The aim here is to identify, among 13 films that contain chlorine, a crystal whose electron affinity equals 3.61 eV within 0.10 eV. Candidates are calculated one after another with PBE in Quantum ESPRESSO 7.5.

The candidates, together with their band gaps from earlier calculations, are listed below.

```
candidate         crystal structure                     film  band gap (eV)
CsCl(110)                 rock salt                   22.5 Å            4.2
NaCl(110)                 rock salt                   10.1 Å            4.2
KCl(110)                  CsCl type                    8.1 Å            4.1
LuTiClO3(100)                  C2/m                    4.8 Å            2.6
K2NaCl3(110)                 I4/mmm                   12.4 Å            4.8
Mg2Zn2ClF7(100)                   –  13 Å, Cl at the surface            1.5
CaCl2(010)                     Pnnm                   16.2 Å            5.3
Ca2ClF3(11-20)                  R3m                    5.9 Å            5.0
Li4Cl3F(10-10)                    –   14 Å, F at the surface            5.7
La2Br3Cl3(0001)                   –   9 Å, Br at the surface            3.3
BaClF(100)                   P4/nmm                    8.9 Å            5.1
Sr2IBrCl2(11-20)                R3m                    9.6 Å            3.8
K2PtCl6(111)                  Fm-3m                    5.8 Å            2.1
```

Earlier results for films that contain chlorine show that those with a larger band gap mostly have a smaller electron affinity, and this guides the choice of candidates.

The search begins with Ca2ClF3(11-20), whose electron affinity is calculated to be 1.57 eV.

Since the value falls short of the target, the next candidate should have a smaller band gap. The choice falls on La2Br3Cl3(0001) (3.3 eV), which gives 3.57 eV.

Accordingly, this is the crystal that was looked for, and no further candidates need be examined.